Candidates: 10 crystals of the CsCl type that contain gold. The elastic constant C11 of each is calculated in turn with PBEsol in VASP until one reaches 20.37 GPa within 4.00 GPa.

Candidate mean nearest-neighbour distances from earlier calculations are tabulated below.

```
candidate  mean nearest-neighbour distance (Å)
CdAu                                     2.878
TiAu                                     2.790
AuPd                                     2.737
MgAu                                     2.820
BeAu                                     2.536
LaAu                                     3.215
MnAu                                     2.717
ZnAu                                     2.710
CsAu                                     3.608
CuAu                                     2.641
```

The choice of candidate follows a trend seen in earlier results for crystals of the CsCl type that contain gold. There, a larger mean nearest-neighbour distance mostly comes with a lower elastic constant C11.

The search starts with MgAu, which gives 111.78 GPa. The last value is too high. Moving to a larger mean nearest-neighbour distance, the next candidate is LaAu, with 3.215 Å. It gives 94.85 GPa. To bring the value down, a crystal with a larger mean nearest-neighbour distance is taken: CsAu, at 3.608 Å. Its result is 22.29 GPa. This crystal satisfies the requirement, so no further candidates are checked. Total: three runs.